This section finds the biaxial strain in its plane that gives BiSbTe2Se (single layer) a film height of 7.12 Å, within 0.01 Å. All runs used PET-OMAD-S as implemented in UPET. Only -1, 0, +1 and +2 % are available as settings for the runs.

We started at +2 %. This gives 6.97 Å.

The first run, at one end of the range of settings, gave a value below the target. All remaining settings lay on one side of it. We therefore ran +1 % next, which gave 7.04 Å.

A straight line through the last two runs reaches the target at about −0.1 %. The nearest available setting is 0 %, which gives 7.12 Å.

The target was 7.12 Å, and this result is within the tolerance. The search ended after three runs.